The pressure that gives Si3Ge (R3m) a chosen volume per atom

The search varies the pressure until the volume per atom of Si3Ge (R3m) matches 20.416 Å³ within 0.040 Å³, using PBEsol in VASP. Runs are possible at 0, 1, 2, 3 and 4 GPa only.

At 0 GPa, the first calculation gives 20.639 Å³. The current value is too high. It is known that pressure lowers the volume per atom. This points the search to 1 GPa, and the run there gives 20.411 Å³. This lies within the tolerance, so the search stops here. The runs, interpolated, reach exactly 20.416 Å³ at about 0.98 GPa.